BeTe (zinc blende): finding the share of Te replaced by Se that gives a chosen lattice parameter a

Using PET-OMAD-S+D3(BJ) in UPET, I searched for the share of Te replaced by Se that brings the lattice parameter a of BeTe (zinc blende) to 5.3200 Å, within 0.0200 Å. The settings are limited to 0, 25, 50, 75 and 100 %, so any run has to use one of them.

I began with a run at 75 % and got 5.1984 Å. The value is too low, and one run alone does not show the direction. A second run at 50 % gave 5.3152 Å. Since this lies within the tolerance, no further runs were needed. The search took two runs in total.